Sought is a crystal among 8 crystals of space group Cm whose band gap is 3.4 eV (within 0.1 eV). Candidates are calculated one after the other with rSCAN, using VASP. The calculations were done on structures that had previously been relaxed with r2SCAN. For each candidate, the mean atomic mass is known beforehand. These values are listed here.

```
candidate,mean atomic mass (u)
Cd5Se2S3,81.6
HfTiO4,48.4
Zr2Hf4P5C,88.6
Pb4Se5S3,110.0
Hg5Se2S3,125.7
Sc2SiGeO7,27.5
Zn5Se2S3,58.1
In6Sb5As,114.4
```

Earlier results for crystals of space group Cm show that those with a higher mean atomic mass mostly have a smaller band gap. This was used to guide the choice of candidates.

1. The search is started with Zr2Hf4P5C. Its band gap is found to be 0.0 eV.
2. The result is below the target. Sc2SiGeO7, whose mean atomic mass is lower (27.5 u), is calculated next, and 5.0 eV is obtained.
3. Following a straight line through the last two results, a mean atomic mass of about 47.1 u should fit. HfTiO4, with 48.4 u, is the nearest remaining and gives 3.5 eV.

With this, the sought crystal is found, and no further candidates were calculated.